To find the pressure giving GaInSb2 (P3m1) a change in volume per atom of −9.914 % (tolerance 0.300 %), a series of PBEsol calculations was carried out in VASP. Calculations are available only at 1.5, 3, 4.5 and 6 GPa.

The initial calculation, at 3 GPa, returns −5.548 %.

This is too high, and a single run does not show which way to move, so a second run is made at 6 GPa. It gives −9.748 %.

This lies within the tolerance, so the search ends here.